## Reaching a target mean nearest-neighbour distance in Zn2Al3InO8 (R-3m) by varying the pressure

This study searches for the pressure that brings the mean nearest-neighbour distance of Zn2Al3InO8 (R-3m) to 1.970 Å, to within 0.002 Å, using PBE calculations in SIESTA. Only the settings 0, 4, 8 and 12 GPa were available for the runs.

At 12 GPa, the first calculation gives a value of 1.933 Å.

At this point the result is too low. It is known that pressure usually brings the atoms closer together. This points the search toward 4 GPa, where the value is 1.957 Å.

A straight line through the last two runs reaches the target at about -0.3 GPa. The nearest available setting is 0 GPa, which gives 1.971 Å.

This is within the tolerance of the target, so the search ends here.